### Search among crystals of space group Cm that contain nitrogen for a target shear modulus

The question is which of 12 crystals of space group Cm that contain nitrogen has a shear modulus of 65.19 GPa, within 2.00 GPa. The shear modulus is calculated for one candidate at a time with PET-OMat-S in UPET 0.3.1. From earlier calculations, the following values of formation energy are available for the candidates:

```
candidate    formation energy (eV/atom)
Ti2InCN2                          -0.63
YGaIn2N4                          -0.43
ScGaInN3                          -0.70
Y3Sc2InN6                         -1.47
Al7InP4N4                         -0.72
NaLi3Ge8N12                       -0.35
AlIn6As5N2                        -0.10
Al2PN                             -0.84
AlGa2B3N6                         -0.65
YSc2Al3N6                         -1.43
ScAl2In3N6                        -0.68
Al2GaP2N                          -0.61
```

For crystals of space group Cm that contain nitrogen, earlier results indicate that the shear modulus is mostly lower when the formation energy is higher. This trend was applied when selecting candidates. First, ScGaInN3 is tried, giving 59.88 GPa. The result is below the target. Al7InP4N4, whose formation energy is lower (-0.72 eV/atom), is calculated next, and 59.63 GPa is obtained. For Al7InP4N4, the value moved away from the target, contrary to the rule of thumb. The formation energy is therefore not the only factor, and the search goes on. With the result below the target, Al2PN is calculated next, as its formation energy of -0.84 eV/atom is lower. This yields 66.08 GPa. The search is complete at this point. The crystal sought is this one, found after three runs.